The task is to find the pressure that brings the lattice parameter a of HgTe (P3_221) to 4.565 Å within 0.006 Å. To this end, calculations were performed with rev-vdW-DF2 in CP2K 2026.2. The runs are restricted to 0, 0.5, 1 and 2 GPa, and no other settings are available.

The initial run was made at 0 GPa and produced 4.614 Å.

It is established that pressure usually shortens the lattice parameters. Given that the value so far is too high, the next setting to examine is 1 GPa, and its result is 4.547 Å.

A straight line through the last two runs reaches the target at about 0.73 GPa. The nearest available setting is 0.5 GPa, which gave 4.579 Å.

No setting was found. The settings 0.5 GPa and 1 GPa are neighbours, and their results enclose the target of 4.565 Å, but each lies outside the tolerance. The result of 0.5 GPa, 4.579 Å, is the closer one. By linear interpolation, the target corresponds to approximately 0.72 GPa.